## Selecting a crystal by density among crystals of space group P3m1

We seek, among 11 crystals of space group P3m1, one whose density is 5.783 g/cm³ within 0.100 g/cm³, calculating the density of one candidate at a time with LDA in CP2K 2026.2. The table gives the known mean atomic mass of each candidate.

| candidate | mean atomic mass (u) |
|---|---|
| AlIn3As4 | 84 |
| GaIn2Sb3 | 111 |
| Al4TeSe2S | 53 |
| MgZn2CdO4 | 41 |
| Mg3Te2Se | 68 |
| InSbAsN | 81 |
| Bi2SbS3 | 106 |
| ZnCd2Se3 | 88 |
| AlSn | 73 |
| Ga2InAs3 | 80 |
| Al2BiAs | 84 |

In earlier results for crystals of space group P3m1, the density is mostly higher where the mean atomic mass is higher. This is used to select among the candidates. Run 1, Bi2SbS3: 7.000 g/cm³. Since the last result is too high, the next candidate has a lower mean atomic mass: Ga2InAs3, at 80 u, giving 5.520 g/cm³. The result falls short of the target. Next: Al2BiAs, whose mean atomic mass is higher (84 u). Result: 5.324 g/cm³. Against the rule of thumb, Al2BiAs moved the result away from the target. Mean atomic mass alone does not decide, and the search goes on. Since the last result is too low, the next candidate has a higher mean atomic mass: ZnCd2Se3, at 88 u, giving 5.709 g/cm³. The result matches the target 5.783 g/cm³, so this is the crystal looked for. The search stops after four runs.